### C-axis lattice thermal conductivity at 300 K of crystals of space group I-42d and selection of a candidate

The aim is to identify which of 10 crystals of space group I-42d has a c-axis lattice thermal conductivity at 300 K of 39.8 W/(m K), within 1.0 W/(m K). The c-axis lattice thermal conductivity at 300 K is calculated for one candidate at a time with PBEsol in VASP. Earlier calculations provide the transverse speed of sound for every candidate, as shown below.

| candidate | transverse speed of sound (km/s) |
|---|---|
| MgGeP2 | 3.2 |
| SiS2 | 2.9 |
| In2AsP | 2.4 |
| GaAlP2 | 3.9 |
| MgGeAs2 | 2.4 |
| MgCdTe2 | 1.6 |
| CuPN2 | 4.4 |
| CdGeAs2 | 2.3 |
| MgGeN2 | 4.2 |
| GeSe2 | 1.5 |

For crystals of space group I-42d, earlier results indicate that the c-axis lattice thermal conductivity at 300 K is mostly higher where the transverse speed of sound is higher. The candidates are chosen on this basis. A first calculation for CdGeAs2 gave a c-axis lattice thermal conductivity at 300 K of 6.5 W/(m K). Being below the target, the result points to a higher transverse speed of sound. For MgGeN2 (transverse speed of sound 4.2 km/s), the calculation gave 62.3 W/(m K). A straight line through the last two results put the target at a transverse speed of sound of about 3.4 km/s. Of the remaining candidates, MgGeP2 came nearest (3.2 km/s) and gave 17.0 W/(m K). Joining the last two results by a straight line, the target corresponds to a transverse speed of sound of approximately 3.7 km/s. The calculation for GaAlP2, the nearest remaining candidate at 3.9 km/s, gave 39.4 W/(m K). The target of 39.8 W/(m K) is thereby met within the tolerance, and this crystal is identified as the one sought.